The question: which of 12 crystals that contain titanium has a formation energy of −1.6265 eV/atom, within 0.1000 eV/atom? The formation energy is calculated with r2SCAN+rVV10 in the unnamed plane-wave code, one candidate at a time. The following table lists the volume per atom of the candidates. All values come from earlier calculations.

| candidate | structure | volume per atom (Å³) |
|---|---|---|
| Ba2ZrTiO6 | Fm-3m | 13.6 |
| La2TiPbO6 | R-3 | 14.7 |
| TiZn2GeO6 | R3 | 9.8 |
| Sr2ZrTiO6 | P4mm | 13.1 |
| Ti2InW | P4/mmm | 17.2 |
| Zr2TiSnN4Cl4 | Fmm2 | 18.9 |
| TiGaCl6 | R3 | 23.7 |
| Ti2Te2C | I4/mmm | 22.6 |
| TiZn2PbO6 | R3 | 11.1 |
| Ti2CoNi2Si4 | P3m1 | 13.7 |
| Ti2TeSe2S | P3m1 | 22.7 |
| TiZn2SnO6 | R3 | 10.8 |

Earlier results on crystals that contain titanium help here. Where the volume per atom is larger, the formation energy is mostly higher. The next candidate is chosen on this basis.

We calculate TiZn2GeO6 first. Its formation energy is −2.2355 eV/atom. Too low. The next choice is Ba2ZrTiO6, whose volume per atom is larger, at 13.6 Å³. Its result is −3.5835 eV/atom. Ba2ZrTiO6 did not behave as the rule of thumb predicts. Its result is further from the target. The volume per atom is only part of the picture. We are below the target. We pick a crystal with a larger volume per atom. That is Ti2Te2C, with 22.6 Å³, and it gives −0.5908 eV/atom. The linear estimate from the last two results is a volume per atom of about 19.5 Å³. Among the remaining candidates, Zr2TiSnN4Cl4 is nearest, with 18.9 Å³. The result is −1.5875 eV/atom. This crystal is the one sought. The search took four runs.